**Screening crystals that contain silicon by mean nearest-neighbour distance**

Here the question is which of 11 crystals that contain silicon reaches a mean nearest-neighbour distance of 2.392 Å, within 0.030 Å. We answer it by calculating one candidate after another with LDA in SIESTA.

The table below lists the mean atomic mass of each candidate, which is already known.

| candidate | structure | mean atomic mass (u) |
|---|---|---|
| NiSi | zinc blende | 43.4 |
| Ta2SiGe | Pmmm | 115.7 |
| NiPtSi | half-Heusler | 94.0 |
| NiPtSi2 | Pmn2_1 | 77.5 |
| Si5Ge4Sn | R3m | 55.0 |
| TaWSiC | R3m | 101.2 |
| MgZnSi2Sb2As2 | C2 | 67.4 |
| SiC | R3m | 20.0 |
| SiGeO4 | Pmma | 27.5 |
| Ti3VSi8 | C222 | 34.9 |
| Li2SiO3 | Cmc2_1 | 15.0 |

The choice follows a trend from earlier results for crystals that contain silicon: those with a higher mean atomic mass mostly have a larger mean nearest-neighbour distance.

1. A calculation for Li2SiO3, the first candidate, yields 1.712 Å.
2. Since the value is too low, the search moves to NiPtSi, whose mean atomic mass is higher at 94.0 u. Its result is 2.389 Å.

The search therefore ends with this crystal, after two runs.